The volume per atom of K2PtH4 (I4/mmm) depends on the strain along [100] under uniaxial stress. Runs with PBEsol in VASP 6.6.1 are used to find where it comes to 17.75 Å³, within 0.01 Å³. Runs can only be done at -2.4, -1.6, -0.8 and 0 %. Nothing in between is available.

We start at 0 % and obtain 17.82 Å³. We know that stretching a crystal usually gives it more volume. With the value so far too high, the next setting to try is −1.6 %. It gives 17.68 Å³. Joining the last two results by a straight line gives about −0.80 % for the target. At −0.8 %, the nearest setting, the result is 17.75 Å³. The target of 17.75 Å³ is met within the tolerance, and the search finishes after three runs.